Calculations with PBEsol in the unnamed plane-wave code are used to identify the pressure that brings the lattice parameter a of Mn3Sn (P6_3/mmc) to 5.3064 Å, within 0.0030 Å. The set of permitted settings comprises 0, 2, 4 and 6 GPa and nothing beyond these.

The search begins at 0 GPa, where the result is 5.3662 Å. It is known that pressure usually shortens the lattice parameters. As the value at this stage is too high, the search proceeds to 4 GPa, which gives 5.3248 Å. A linear estimate based on the last two results places the target near 5.8 GPa. The run is therefore made at 6 GPa, the closest available setting, and yields 5.3058 Å. The target is thereby reached within the tolerance, and the search closes after three runs.